A volume per atom of 14.79 Å³, within 0.10 Å³, is wanted from one of 10 crystals that contain vanadium. Calculations with PBEsol in the unnamed code test the candidates one after another.

The table gives the known mean atomic mass of each candidate.

```
candidate,mean atomic mass (u)
KVF3 (cubic perovskite),29.4
V3Ga (Pm-3n),55.6
SrVO3 (cubic perovskite),37.3
VIr (P4/mmm),121.6
V5Si3 (I4/mcm),42.4
VCu3O4 (I-42m),38.2
VI3 (P6_3/mmc),107.9
SrVHO2 (P4/mmm),34.3
VPbO3 (P4mm),61.2
V2Ga5 (P4/mbm),64.4
```

Earlier results for crystals that contain vanadium link the two properties: a higher mean atomic mass usually means a larger volume per atom. We use this to choose.

KVF3 is tried first. Its volume per atom is 14.23 Å³. Since the value is too low, the next candidate has a higher mean atomic mass. That is SrVHO2, with 34.3 u. Its result is 10.75 Å³. The rule of thumb failed for SrVHO2. Its result is further from the target, so mean atomic mass is not the whole story. The search continues. Since the value is too low, the next candidate has a higher mean atomic mass. That is V3Ga, with 55.6 u. Its result is 13.17 Å³. A linear estimate from the last two points gives a mean atomic mass of about 69.9 u. Of those left, V2Ga5 comes nearest, with 64.4 u. It gives 14.81 Å³. So this crystal is the one. The search took four runs.